# Screening films with (11-20) faces for a target maximum atomic spin moment

This search covers 13 films with (11-20) faces. The target maximum atomic spin moment is 0.826 μB, within 0.100 μB. Candidates are calculated one after the other with PBE in Quantum ESPRESSO. The density of states near the Fermi level of every candidate is known from earlier calculations:

| candidate | crystal structure | film | DOS within 0.2 eV of the Fermi level (states/eV per atom) |
|---|---|---|---|
| CrNiTeSe(11-20) | – | 8 Å, Se at the surface | 0.743 |
| Ni2Pd(11-20) | – | 8 Å, Pd at the surface | 1.976 |
| FeNiPt(11-20) | P3m1 | 6.7 Å | 0.974 |
| NiPt(11-20) | WC type | 8.2 Å | 1.533 |
| CoPd(11-20) | R-3m | 5.4 Å | 1.276 |
| NiCu(11-20) | R-3m | 8.8 Å | 1.094 |
| Mn2TeS(11-20) | R3m | 6.3 Å | 0.443 |
| NiAg(11-20) | WC type | 8.2 Å | 1.164 |
| Co2Pd(11-20) | CdI2 type | 5.3 Å | 1.072 |
| Co2Rh(11-20) | CdI2 type | 5.2 Å | 1.142 |
| CrNiTe2(11-20) | P-3m1 | 8.0 Å | 0.769 |
| CoPt(11-20) | R-3m | 5.4 Å | 1.309 |
| MnCoPb(11-20) | P6_3/mmc | 6.7 Å | 1.143 |

Guide for the search: in earlier results for films with (11-20) faces, the maximum atomic spin moment is mostly smaller where the density of states near the Fermi level is higher.

Run 1 is for Mn2TeS(11-20). It gives 4.074 μB. Too high. So the next candidate has a higher density of states near the Fermi level. This is CoPt(11-20), at 1.309 states/eV per atom. Result: 2.094 μB. A straight line through the last two results puts the target at a density of states near the Fermi level of about 1.864 states/eV per atom. Of the candidates left, Ni2Pd(11-20) comes nearest with 1.976 states/eV per atom, and it gives 0.819 μB. It meets the target of 0.826 μB within the tolerance. The search stops after three runs.